### Target ionisation energy: a search among films that contain aluminium

This memo tracks a search through 14 films that contain aluminium for an ionisation energy of 6.26 eV, within 0.05 eV. Each candidate is run separately with r2SCAN in VASP.

Earlier calculations give the following band gap for each candidate.

| candidate | crystal structure | film | band gap (eV) |
|---|---|---|---|
| AlInAs2(11-20) | R3m | 6.3 Å | 0.748 |
| InAlSb2(11-20) | R3m | 9.0 Å | 1.079 |
| Al2GaInSb4(010) | Cm | 6.6 Å | 0.314 |
| Al4GaP5(100) | Imm2 | 3.9 Å | 2.606 |
| Al4CO4(010) | Cmc2_1 | 8.6 Å | 0.856 |
| Al3Ga2Sb5(100) | Imm2 | 4.4 Å | 1.537 |
| ScAlO3(11-20) | R3c | 10.1 Å | 4.428 |
| Al2In3As5(11-20) | R3m | 8.4 Å | 1.493 |
| Al2BAsP2(100) | I-4m2 | 3.6 Å | 1.929 |
| AlInAsP(100) | Pmn2_1 | 10.2 Å | 1.427 |
| AlInBSb3(010) | Cm | 4.2 Å | 1.392 |
| AlGa5N6(10-10) | P31m | 4.8 Å | 1.722 |
| NaAlSi(100) | P4/nmm | 8.2 Å | 0.223 |
| AlGaInN3(001) | P2_1 | 9.8 Å | 2.010 |

For films that contain aluminium, earlier results point to a trend: the band gap and the ionisation energy mostly rise together. So a larger band gap suggests a higher ionisation energy, and we pick accordingly.

1. We start with ScAlO3(11-20). Its ionisation energy is 6.92 eV.
2. Too high. Next is Al4GaP5(100), whose band gap is smaller at 2.606 eV, and it gives 6.24 eV.

This crystal fits the requirement, which wraps up the search after two runs.